**Selecting crystals of space group I4/mmm by their maximum zone-centre phonon frequency without LO shift**

The aim was to find which of 9 crystals of space group I4/mmm has a maximum zone-centre phonon frequency without LO shift of 187.3 cm⁻¹, within 9.0 cm⁻¹. Candidates were calculated one after another using PET-MAD-S 1.6 in UPET. The following table reports, for each candidate, the volume per atom obtained in earlier calculations.

| candidate | volume per atom (Å³) |
|---|---|
| CuAu2Sb2 | 21.97 |
| In3AsP2 | 21.47 |
| Ta4CN2 | 12.02 |
| TaW2 | 16.54 |
| W2Mo | 15.88 |
| YNi2P2 | 13.97 |
| ScCu2 | 14.92 |
| SrLi2Ta2S7 | 20.08 |
| Nb7V | 17.66 |

Among crystals of space group I4/mmm, a larger volume per atom mostly goes with a lower maximum zone-centre phonon frequency without LO shift, according to earlier results. We use this to guide the search.

For the first candidate, Nb7V, the maximum zone-centre phonon frequency without LO shift came out as 205.1 cm⁻¹. With the result above the target, we turned to SrLi2Ta2S7, whose volume per atom of 20.08 Å³ is larger. It yielded 403.1 cm⁻¹. The result for SrLi2Ta2S7 moved away from the target, against the rule of thumb. So the volume per atom is not all that counts. With the result above the target, we turned to CuAu2Sb2, whose volume per atom of 21.97 Å³ is larger. It yielded 182.6 cm⁻¹. It is therefore the crystal that was looked for. The search required three runs.